Matching a target mean nearest-neighbour distance within a set of crystals that contain bismuth

This search asks which of 13 crystals that contain bismuth reaches a mean nearest-neighbour distance of 1.94 Å, with a tolerance of 0.04 Å. The calculations use r2SCAN in VASP and treat the candidates one by one.

To guide the search, we use the mean atomic mass, which is already known for every candidate and is listed in the following table.

| candidate | mean atomic mass (u) |
|---|---|
| KHf2BiO6 (I-42m) | 70.11 |
| Cu6BiPS8 (F-43m) | 54.86 |
| ScPb2BiO6 (Pmm2) | 76.43 |
| TlBi (CsCl type) | 206.68 |
| CsRe2BiO8 (P-3m1) | 70.19 |
| Bi5Sb3Te12 (Pm) | 147.07 |
| Zn3Bi2 (Pn-3m) | 122.82 |
| Ni2AuBi (F-43m) | 130.83 |
| Al2GaBiO6 (R3) | 42.87 |
| CuBi2O6 (P4_2/mnm) | 64.17 |
| AlInBiP (P3m1) | 95.44 |
| MgBi2O6 (P-42_1m) | 59.81 |
| LaIn4Bi3O12 (Pm) | 70.86 |

We can let earlier results guide the search. Among crystals that contain bismuth, those with a higher mean atomic mass have mostly also shown a larger mean nearest-neighbour distance.

1. We begin with Bi5Sb3Te12, whose mean nearest-neighbour distance comes out as 2.93 Å.
2. To bring the value down toward the target, we pick a crystal with a lower mean atomic mass, namely Cu6BiPS8 with 54.86 u. It yields 2.23 Å.
3. Since the result is too high, the next candidate should have a lower mean atomic mass. Al2GaBiO6, at 42.87 u, gives 1.94 Å.

So this is the crystal we were looking for, with a result close enough to 1.94 Å. The search took three runs.